# Setting the band gap of Cd5SeS4 (R3m) through the pressure

The aim is to find the pressure at which Cd5SeS4 (R3m) has a band gap of 0.81 eV, to within 0.01 eV. Calculations use PBE in Quantum ESPRESSO 7.5. Runs are possible only at 0, 2, 4 and 6 GPa.

The first run, at 0 GPa, gives 0.65 eV. The starting setting was at the edge of the range, and its value is too low. So the search can only move one way. Next is 2 GPa, with a result of 0.71 eV. From a straight line through the last two points, the target lies at about 5.3 GPa. The run at 6 GPa gives 0.82 eV. This is within the tolerance, so the search ends.